# Finding the strain along [11-20] under uniaxial stress that gives NbN (WC type) a chosen volume per atom

The question now is at which strain along [11-20] under uniaxial stress the volume per atom of NbN (WC type) reaches 11.040 Å³, to within 0.010 Å³. I answer it with PBE calculations in CP2K. Keep in mind that the only settings I am able to compute are -2, -1, 0, +1 and +2 %.

I begin at 0 %, which gives 10.944 Å³.

The value so far is too low. Since stretching a crystal usually gives it more volume, I move to +2 %, which gives 11.066 Å³.

The target lies between the results at 0 % and +2 %, so I try +1 %, which lies between the two. It gives 11.005 Å³.

No available setting works here. The target of 11.040 Å³ falls between the results of the neighbours +1 % and +2 %, and neither is within the tolerance. The closest is +2 % at 11.066 Å³. Interpolating linearly, I would expect the target at roughly +1.6 %.